# Screening of crystals of space group Pn-3m for a target formation energy

The question is which of 12 crystals of space group Pn-3m has a formation energy of −0.263 eV/atom, within 0.030 eV/atom. The formation energy is calculated for one candidate at a time with PBE in VASP. The mean atomic mass of each candidate is already known and is listed in the following table.

| candidate | mean atomic mass (u) |
|---|---|
| In2S | 87.2 |
| V2MnGa2Ni3 | 59.0 |
| Ag2S | 82.6 |
| Au2S | 142.0 |
| Li2MnAg2Ge3 | 62.8 |
| Ca3MgSi2 | 33.5 |
| In2O | 81.9 |
| Li2O | 10.0 |
| Ni2Hg3Sb3 | 135.6 |
| V2Ga2FeRu3 | 75.0 |
| Hg3Bi2 | 203.9 |
| Ag2O | 77.2 |

Earlier results for crystals of space group Pn-3m show that those with a higher mean atomic mass mostly have a higher formation energy. This guides the choice of the next candidate.

1. The search begins with In2S. Its formation energy is 0.324 eV/atom.
2. This is too high, so a crystal with a lower mean atomic mass is taken next: Li2O, with a mean atomic mass of 10.0 u. It gives −1.595 eV/atom.
3. By a linear estimate, the target corresponds to a mean atomic mass of about 63.6 u. The candidate nearest to this, Li2MnAg2Ge3 at 62.8 u, yields 0.066 eV/atom.
4. A straight line through the last two results places the target at a mean atomic mass of about 52.3 u. Of the remaining candidates, V2MnGa2Ni3 comes nearest (59.0 u), and it gives −0.261 eV/atom.

The crystal thus meets the target of −0.263 eV/atom, and no further candidate is examined.